We want the mean nearest-neighbour distance of MoO2 (single layer) to come to 2.0386 Å, give or take 0.0020 Å, by changing the share of Mo replaced by Nb. Each run is a calculation with PBEsol in GPAW 26.7.0. Only the following settings are available for runs: 0, 25, 50, 75 and 100 %.

Starting at 25 %, we find 2.0214 Å. This is too low, and one run cannot tell us which way to go. A second run at 50 % gives 2.0261 Å. The change was in the right direction but too small. Going further, to 75 %, we find 2.0399 Å. We have reached the target of 2.0386 Å within the tolerance, which ends the search.